The Young's modulus of crystals of space group Cm and the choice of a suitable crystal

Among 12 crystals of space group Cm, one is sought whose Young's modulus equals 56.20 GPa within 2.00 GPa. The candidates are calculated one after the other with PET-OMAD-S in UPET. Earlier calculations provide the volume per atom for every candidate, as shown below.

```json
[
  {"candidate": "Al3In3AsP5", "volume per atom (Å³)": 23.158},
  {"candidate": "Zn2Cd2SeS3", "volume per atom (Å³)": 22.610},
  {"candidate": "Al2Ga3As3P2", "volume per atom (Å³)": 21.746},
  {"candidate": "ZnCd4Se3S2", "volume per atom (Å³)": 25.446},
  {"candidate": "AlGa3InAs5", "volume per atom (Å³)": 23.792},
  {"candidate": "ZrSi2Ge2C", "volume per atom (Å³)": 17.724},
  {"candidate": "AlGa5In2As6N2", "volume per atom (Å³)": 20.575},
  {"candidate": "In3Ag3Te5Se", "volume per atom (Å³)": 25.392},
  {"candidate": "Al6Sb2As3P", "volume per atom (Å³)": 24.312},
  {"candidate": "Zr2HfN3", "volume per atom (Å³)": 11.600},
  {"candidate": "Ga5In2Sb5P2", "volume per atom (Å³)": 27.289},
  {"candidate": "Si2Ge3Pb", "volume per atom (Å³)": 24.245}
]
```

The choice is guided by earlier results for crystals of space group Cm: where the volume per atom is larger, the Young's modulus mostly takes a smaller value.

For ZnCd4Se3S2, the first candidate, the calculation gives 48.67 GPa. The value is too low. Taking In3Ag3Te5Se next, whose volume per atom is 25.392 Å³ and thus smaller, gives 57.40 GPa. This crystal is therefore the one sought, and the search ends.